Using HSE06 in VASP 6.6.1, the minimum direct gap is calculated candidate by candidate until one of the 15 crystals that contain zinc comes within 0.20 eV of 1.67 eV. The geometries come from an earlier relaxation with PBEsol. Known values of mean atomic mass for all candidates are listed here.

| candidate | structure | mean atomic mass (u) |
|---|---|---|
| ZnTe2O5 | Pbcn | 50.1 |
| ZnSb | Pbca | 93.6 |
| Mg2ZnO3 | P-3m1 | 27.0 |
| Zn2Be2Te2SeS | P3m1 | 64.4 |
| Zn3CdHgS5 | R3m | 66.9 |
| Zn2CdTeS2 | P3m1 | 72.5 |
| KZnAs | P6_3/mmc | 59.8 |
| ZnSnBr6 | R-3 | 82.9 |
| Mg3ZnSn2O8 | R-3m | 36.0 |
| Mg3Zn3Se5S | P3m1 | 58.0 |
| ZnBeTeSe | R3m | 70.2 |
| Mg2Zn2SeS3 | P3m1 | 44.3 |
| Mg3ZnO4 | Pm-3m | 25.3 |
| Hf4Zn3SnO12 | Im-3 | 61.0 |
| MgZn2SeS2 | I-4m2 | 49.7 |

For crystals that contain zinc, earlier results suggest that the minimum direct gap is mostly smaller where the mean atomic mass is higher. Candidates are chosen with this in mind.

The first candidate is Zn2Be2Te2SeS, and its minimum direct gap comes out as 1.89 eV.

The result exceeds the target. Moving to a higher mean atomic mass, the next candidate is ZnBeTeSe (70.2 u), which gives 2.52 eV.

The result for ZnBeTeSe moved away from the target, against the rule of thumb, so mean atomic mass is not all that counts. The search goes on. Since the value is above the target, a candidate with a higher mean atomic mass is chosen: ZnSnBr6, at 82.9 u. Its result is 1.79 eV.

The search ends here, since this crystal meets the target of 1.67 eV.